**A target defect formation energy among zinc vacancies**

Among 11 zinc vacancies, we look for a defect formation energy of 4.887 eV within 0.100 eV, computing each candidate with MACE-MPA-0 in MACE. The following table gives the outward shift of the neighbours of the candidates, as obtained in earlier calculations.

| candidate | crystal structure | defect | mean outward shift of neighbours (Å) |
|---|---|---|---|
| ZnCdSeS | P3m1 | Zn vacancy, −1.5% biaxial strain in the (0001) plane, cell of 35 atoms | -0.06 |
| Mg2Zn2CdO5 | Cm | Zn vacancy (site 1 of 2), cell of 29 atoms | 0.25 |
| Zn3Cd3Se2S4 | P3m1 | Zn vacancy (next to 1 S and 3 Se), cell of 35 atoms | -0.05 |
| Mg3Zn5Se4S4 | Pm | Zn vacancy (site 4 of 5), cell of 31 atoms | 0.00 |
| Zn4CdO5 | R3m | Zn vacancy (site 3 of 4), cell of 29 atoms | 0.27 |
| Zn4SiSnO8 | I-4 | Zn vacancy, cell of 27 atoms | 0.11 |
| ZnTe | I-4m2 | Zn vacancy, −1.2% biaxial strain in the (001) plane, cell of 31 atoms | -0.15 |
| Zn5Cd2O7 | R3m | Zn vacancy (site 3 of 5), cell of 41 atoms | 0.26 |
| Y3ZnTlP4 | P-43m | Zn vacancy, cell of 35 atoms | 0.18 |
| Mg3ZnS4 | Cmmm | Zn vacancy, cell of 31 atoms | 0.13 |
| Zn3TeO6 | R3 | Zn vacancy (site 3 of 3), cell of 39 atoms | 0.15 |

For zinc vacancies, earlier results link a larger outward shift of the neighbours with a higher defect formation energy in most cases. The next choice relies on this.

We begin with the Zn vacancy in Mg3Zn5Se4S4 and find 3.065 eV.

This is too low, so we take a crystal with a larger outward shift of the neighbours next: the Zn vacancy in Y3ZnTlP4, whose outward shift of the neighbours is 0.18 Å. It gives 1.283 eV.

Against the rule of thumb, the Zn vacancy in Y3ZnTlP4 takes us further from the target, so the outward shift of the neighbours alone does not decide. The search goes on. Since the result is too low, we go to a larger outward shift of the neighbours: the Zn vacancy in Zn4CdO5, at 0.27 Å, gives 5.158 eV.

A straight line through the last two results puts the target at an outward shift of the neighbours of about 0.26 Å. Among the remaining candidates the Zn vacancy in Zn5Cd2O7 comes nearest (0.26 Å), and it gives 4.935 eV.

This crystal is the one the search looks for, and the search ends after four runs.